Screening films with (111) faces that contain fluorine for a given electron affinity

The task is to find an electron affinity of 5.396 eV, within 0.200 eV, among 11 films with (111) faces that contain fluorine. Candidates are calculated one at a time using HSE06@PBE in GPAW. All crystals entered the calculations in structures previously relaxed with PBE. Below is the band gap of each candidate, as obtained in earlier calculations.

```
candidate      crystal structure                              film  band gap (eV)
Ca2BrF3(111)                   –           13 Å, Br at the surface           5.41
BaF2(111)               fluorite                            14.4 Å           8.07
Ca2ClF3(111)                   –           13 Å, Cl at the surface           6.82
Si4F(111)                      –  13 Å, H-capped, F at the surface           1.50
SrF2(111)               fluorite                            10.2 Å           8.32
CdF2(111)               fluorite                             9.5 Å           5.12
Cd3Cl2F4(111)                  –           10 Å, Cl at the surface           4.14
Cd3Br2F4(111)                  –           10 Å, Br at the surface           3.12
PbF2(111)               fluorite                             3.5 Å           5.02
Cd3H2F4(111)                   –            10 Å, H at the surface           3.28
Ca2HF3(111)                    –            13 Å, H at the surface           5.67
```

The choice is guided by earlier results for films with (111) faces that contain fluorine: where the band gap is larger, the electron affinity is mostly smaller. The first candidate is Ca2BrF3(111), and its electron affinity comes out as 2.931 eV. Since the value is below the target, we turn to Si4F(111), with a smaller band gap of 1.50 eV. It returns 5.445 eV. This is within the tolerance, so this crystal is the one sought.